Al2PN (P3m1): matching a target band gap by varying the thickness of a film with (11-20) faces

We searched for the thickness of a film with (11-20) faces that gave Al2PN (P3m1) a band gap of 1.396 eV, within 0.040 eV. The calculations used PBE in the unnamed code. We could run the calculations at 5.2, 8.7, 12.2 and 15.7 Å and at no other settings.

First we tried 8.7 Å. That gave 1.110 eV.

This was too low. With one run only, the direction was unknown. A run at 5.2 Å gave 1.413 eV. That met the tolerance. The search was over after two runs.